At what share of Pd replaced by Pt does FePd3 (Pmmm) reach a maximum atomic spin moment of 3.013 μB, to within 0.007 μB? I run LDA calculations in FLEUR MaX-R8.1 to answer that. I relaxed the crystal structures beforehand with PBE, a different method from the one behind these values. I can run the calculations at 0, 33.3, 50, 83.3 and 100 % and at no other settings.

The first result, at 33.3 %, is 3.095 μB. The value lies above the target. To find the direction, I add a run at 0 %, which gives 3.146 μB.

A straight line through the last two runs reaches the target at about 87 %. The nearest setting available is 83.3 %, and it gives 3.016 μB. This meets the target 3.013 μB within the tolerance, so no further runs are needed.